Finding the right electron affinity among films that contain antimony

We looked among 15 films that contain antimony for one whose electron affinity came to 4.794 eV, within 0.060 eV, calculating one candidate after another with r2SCAN in VASP. The table below shows the band gap for every candidate, taken from earlier calculations.

```
candidate         crystal structure    film  band gap (eV)
GaIn2SbAs2(010)                Imm2  19.3 Å           0.64
CuSbS2(100)                    Pnma  15.0 Å           0.28
B5SbAs4(11-20)                  R3m   3.4 Å           1.41
Ga2SbP(11-20)                  P3m1   8.1 Å           1.30
Ga6Sb2AsP3(100)                  C2  18.4 Å           0.99
GaIn4Sb5(100)                 I-4m2   7.0 Å           0.35
KSbS2(001)                     C2/c  11.7 Å           1.65
InB3Sb2P2(11-20)                R3m   3.7 Å           1.20
Sr2Ca2BiSbO(100)               I4mm   4.8 Å           0.78
Al3Ga2Sb5(100)                 Imm2   6.5 Å           0.27
InAlSb2(11-20)                 P3m1   4.5 Å           1.71
GaInSb2(100)                 Pmn2_1   6.7 Å           0.46
AlSb(110)               zinc blende  17.6 Å           0.95
B5Sb2AsP2(11-20)                R3m   3.4 Å           1.56
AgSbSe(010)                    Pnma   6.4 Å           0.98
```

Earlier results for films that contain antimony showed that those with a larger band gap mostly had a smaller electron affinity, and this guided the choice. The first candidate was GaIn2SbAs2(010), with an electron affinity of 4.102 eV. Too low, and the search moved to a smaller band gap, choosing Al3Ga2Sb5(100) (0.27 eV), which gave 4.744 eV. This was the crystal in question, since its value lay within the tolerance of the target.